Target: a pressure of 10.5 GPa for SnO (P4/nmm), to within 0.8 GPa, by varying the isotropic strain. Calculations were done with PBEsol in the unnamed plane-wave code. The settings open to us are limited to -4.29, -1.78, +0.27, +1.19, +3.43 and +4.54 %.

The first run, at +3.43 %, gives −4.8 GPa.

The current value is too low. As compressing the lattice raises the pressure, −1.78 % is the sensible next step, and it gives 3.6 GPa.

From the last two runs, a linear estimate gives roughly −6.06 %. The run at −4.29 %, the closest available, yields 10.9 GPa.

That meets the tolerance, and the search finishes after three runs.

All runs are collected in the following table, in the order in which they were performed.

| strain (%) | pressure (GPa) |
|---|---|
| 3.43 | −4.8 |
| −1.78 | 3.6 |
| −4.29 | 10.9 |